# Screening crystals of three elements for a target minimum direct gap

Calculations with G0W0@PBE in VASP 6.6.1, one candidate at a time, are used to find which of 13 crystals of three elements has a minimum direct gap of 2.253 eV, allowing 0.300 eV. All values refer to crystal structures that were relaxed beforehand with PBE. Each candidate comes with a known mean atomic mass, collected in the table below.

| candidate | structure | mean atomic mass (u) |
|---|---|---|
| RbClO4 | F-43m | 30.82 |
| ScAlN2 | R-3m | 24.99 |
| W2TeO9 | Cmmm | 53.27 |
| ScBN2 | P3m1 | 20.95 |
| PbTiO3 | cubic perovskite | 60.61 |
| Al3GaO6 | R-3 | 24.67 |
| Y2Te2Se | P-6m2 | 102.40 |
| In4AsP3 | P-43m | 78.39 |
| BaLiBi | P-6m2 | 117.75 |
| Ge2TeS | Cm | 76.23 |
| YAl3N4 | Cmmm | 28.23 |
| BaClF | P4/nmm | 63.93 |
| ScInO3 | R3c | 41.55 |

Among crystals of three elements, the mean atomic mass and the minimum direct gap tend to move in opposite directions in earlier results, so a higher mean atomic mass points to a smaller minimum direct gap. This helps decide where to look.

The search starts with PbTiO3, which gives 3.050 eV.

That is too high, so the next candidate should have a higher mean atomic mass: BaClF, with 63.93 u. It gives 8.042 eV.

With BaClF, the value went the wrong way, which shows that the mean atomic mass is not the only thing that matters. Even so, the search carries on. Since the value is above the target, the search moves to a crystal with a higher mean atomic mass, namely BaLiBi (117.75 u), which gives 0.807 eV.

A linear estimate places the target at a mean atomic mass of around 106.99 u, so the next candidate is Y2Te2Se, whose mean atomic mass is 102.40 u. It gives 2.292 eV.

This is within the tolerance of the target value, so this crystal is the answer.